At which biaxial strain in the (0001) plane does the density of Ag (hcp) reach 9.94 g/cm³, within 0.02 g/cm³? Calculations with PET-OMat-S in UPET 0.3.1 answer this. The data set covers -1.5, -0.75, 0, +0.75 and +1.5 % and no other settings.

The first run, at 0 %, gives 10.03 g/cm³. The current value is too high. The next setting is +1.5 %, because stretching a crystal usually lowers its density. The result is 9.87 g/cm³. A linear estimate places the target at about +0.84 %. So the next run is at +0.75 %, which gives 9.95 g/cm³. This matches the target of 9.94 g/cm³ within the tolerance. The search stops after three runs.